### Crystals of two elements with a chosen density

Here we look for a crystal among 10 crystals of two elements with a density of 6.0 g/cm³, within 0.4 g/cm³, calculating the density with PBE in VASP 6.6.1 candidate by candidate. The table below gives the known mean atomic mass for each candidate.

```
candidate  structure  mean atomic mass (u)
AuPd          P4/mmm                 151.7
La2C3          I-43d                  62.8
YAu2          I4/mmm                 160.9
MgZr         WC type                  57.8
W6Mo             R-3                 171.3
NiSi            Pnma                  43.4
Mg3Ru2        P4_132                  55.0
WMo3           Fm-3m                 117.9
CuS        NiAs type                  47.8
AsP4          I4/mmm                  39.8
```

For crystals of two elements, earlier results point to a simple pattern: the mean atomic mass and the density tend to rise together. A higher mean atomic mass mostly means a higher density, and the choice follows from that.

The search starts with AuPd, which gives 15.2 g/cm³.

Too high. Moving to a lower mean atomic mass, the next choice is Mg3Ru2 (55.0 u), which yields 5.4 g/cm³.

The last two results, joined by a straight line, suggest a mean atomic mass of about 60.9 u. Next is therefore La2C3, at 62.8 u, the nearest remaining candidate, giving 6.1 g/cm³.

That is close enough to 6.0 g/cm³, which makes this the crystal the search was after.